The mean nearest-neighbour distance of Si (Cmcm) is to reach 2.286 Å, within 0.005 Å, by choice of the biaxial strain in the (100) plane. Runs use r2SCAN+rVV10 in the unnamed code. No settings other than -3, -1.5, 0, +1.5 and +3 % are available for runs.

Starting at 0 % gives 2.338 Å. The value so far is too high. Since stretching a crystal usually moves its atoms apart, the next run uses -3 %, which gives 2.284 Å. That is close enough to the target, so the search stops here.